# Finding the pressure at which Pd8SiPb3 (P-6m2) reaches a target lattice parameter a

Sought: the pressure that brings the lattice parameter a of Pd8SiPb3 (P-6m2) to 4.4201 Å, within 0.0040 Å. Each run uses PBEsol in VASP 6.6.1. The available settings are 0, 4, 8 and 12 GPa. No other setting can be run.

Starting at 0 GPa, the result is 4.4979 Å. It is known that pressure usually shortens the lattice parameters. Because the current value is too high, the next run used 8 GPa and obtained 4.4447 Å.

By a straight line through the last two runs, the target lies at about 11.7 GPa. Taking the nearest setting, 12 GPa, the result is 4.4210 Å. That result is within the tolerance, and the search stops after three runs.

Each run mentioned above appears in the table below, listed in the order it was made.

| pressure (GPa) | a (Å) |
|---|---|
| 0 | 4.4979 |
| 8 | 4.4447 |
| 12 | 4.4210 |